We want a crystal with an electron affinity of 3.38 eV, within 0.05 eV, from a list of 13 films with (11-20) faces that contain tin. Method: PBEsol, program: GPAW 26.7.0, one candidate per run. The table below gives the band gap of each candidate, taken from earlier calculations.

| candidate | crystal structure | film | band gap (eV) |
|---|---|---|---|
| Sn2TeSe(11-20) | R-3m | 8.7 Å | 0.499 |
| Ge2SnS3(11-20) | P3m1 | 3.8 Å | 1.107 |
| Si3Sn(11-20) | R3m | 6.0 Å, H-capped | 1.373 |
| SnPbSeS(11-20) | P3m1 | 6.2 Å | 0.705 |
| NaSnN(11-20) | P6_3mc | 6.6 Å | 0.776 |
| Si2GeSn(11-20) | P3m1 | 4.0 Å, H-capped | 2.466 |
| SnPbSe2(11-20) | R-3m | 8.5 Å | 0.769 |
| ZnSnN2(11-20) | P3m1 | 3.4 Å | 0.863 |
| Ge3Sn(11-20) | R3m | 8.4 Å, H-capped | 0.728 |
| SiGe3Sn2(11-20) | P3m1 | 4.2 Å, H-capped | 1.704 |
| SiGeSn2(11-20) | P3m1 | 6.3 Å, H-capped | 1.605 |
| Ge5Sn(11-20) | P3m1 | 8.2 Å, H-capped | 0.777 |
| SiGe2Sn(11-20) | R3m | 4.1 Å, H-capped | 1.832 |

Earlier results for films with (11-20) faces that contain tin show that those with a larger band gap mostly have a smaller electron affinity, which helps pick the next candidate.

Run 1 is Sn2TeSe(11-20), and the electron affinity comes out as 4.03 eV.

Since the value exceeds the target, the next candidate is Ge2SnS3(11-20), whose band gap is larger at 1.107 eV. Its result is 3.81 eV.

From a straight line through the last two results, we'd want a band gap near 2.295 eV. Si2GeSn(11-20) comes nearest (2.466 eV) and gives 2.95 eV.

Drawing a straight line through the two latest points suggests a band gap near 1.787 eV. So next is SiGe2Sn(11-20) (1.832 eV): 3.12 eV.

That falls short. Trying a smaller band gap with SiGeSn2(11-20) (1.605 eV) gives 3.40 eV.

So this crystal is the one the search was after. Done after five runs.